For GaCuS2 (P3m1), I searched for the biaxial strain in the (0001) plane that gives a volume per atom of 18.545 Å³, within 0.040 Å³. The runs used PET-OMat-S in UPET 0.3.1. At the moment the only settings I can compute are -3, -2, -1 and 0 %.

The first run, at 0 %, gives 19.373 Å³. Right now the value is too high. Since stretching a crystal usually gives it more volume, I moved to -2 %. The value there is 18.830 Å³.

A linear estimate through the last two runs points to about -3.0 %. -3 % is the nearest setting available, and it gives 18.571 Å³. That is close enough to the target of 18.545 Å³, and I stopped there.